# Finding the biaxial strain in the (0001) plane at which Al3AsP2 (P3m1) reaches a target band gap

To find the biaxial strain in the (0001) plane that gives Al3AsP2 (P3m1) a band gap of 1.76 eV (within 0.01 eV), I ran a series of G0W0@LDA calculations in ABINIT 10.8.3. All structures used here come from an earlier relaxation with PBEsol. Runs can be set up at -2.4, -1.6, -0.8 and 0 %, but not at any setting other than these.

Starting at 0 %, the calculation gives 1.84 eV. The first run used a setting at one end of the range, and its value came out too high. That leaves only the settings on one side, so the next run uses -0.8 %. It gives 1.76 eV. That falls within the tolerance around the target, which ends the search.